The shear modulus of crystals of the CsCl type that contain cobalt and the search for a target value

The question was which of 9 crystals of the CsCl type that contain cobalt would reach a shear modulus of 54.1 GPa, to within 3.0 GPa. To answer it, the shear modulus was calculated for one candidate after another with MACE-MPA-0, using MACE 0.3.16.

For each candidate, the mean nearest-neighbour distance was known from earlier calculations. The values were as follows.

```
candidate,mean nearest-neighbour distance (Å)
GaCo,2.4957
TiCo,2.5832
CoSi,2.3821
BeCo,2.2402
CoGe,2.4934
MnCo,2.4896
HfCo,2.7263
AlCo,2.4684
FeCo,2.4743
```

Earlier results for crystals of the CsCl type that contain cobalt showed that those with a larger mean nearest-neighbour distance mostly had a lower shear modulus, and this was used to guide the choice of candidates.

For the first candidate, BeCo, the shear modulus was 101.2 GPa. This was too high, so a crystal with a larger mean nearest-neighbour distance was chosen next: AlCo, whose mean nearest-neighbour distance was 2.4684 Å. It gave 116.0 GPa. For AlCo, the result went the wrong way, against the rule of thumb. The mean nearest-neighbour distance was therefore not the whole story, and the search continued. Since the result was above the target, I moved to a larger mean nearest-neighbour distance and took HfCo (2.7263 Å). This gave 54.1 GPa. The result was within the tolerance, so this crystal was the one looked for.